**Finding a crystal with a chosen formation energy among crystals that contain gallium**

The task is to find, among 10 crystals that contain gallium, a crystal with a formation energy of −1.0262 eV/atom give or take 0.0500 eV/atom. We work through the candidates one by one, using PBEsol in Quantum ESPRESSO 7.5. Here is the mean atomic mass of each candidate, known before the search begins.

```
candidate,mean atomic mass (u)
Al2Ga (CdI2 type),41
AlGa3TlP5 (R3m),60
GaB2As3 (Cmc2_1),53
Y3Al3Ga2N8 (Cm),37
Al2GaSbP2 (I-4m2),51
Ga2Pb (CdI2 type),116
SrCaTaGaO6 (I-4),47
GaAlP2 (I-42d),40
AlGa3SbP3 (P3m1),56
Al2GaN3 (P3m1),28
```

When choosing among crystals that contain gallium, it helps that a higher mean atomic mass has mostly gone with a higher formation energy in earlier results for such crystals. We let this guide the search.

1. The search opens with AlGa3SbP3, whose calculated formation energy is −0.2690 eV/atom.
2. That is too high, so next we take a crystal with a lower mean atomic mass: Y3Al3Ga2N8, whose mean atomic mass is 37 u. It gives −1.0572 eV/atom.

With that, this crystal meets the target of −1.0262 eV/atom, and no further candidates need checking.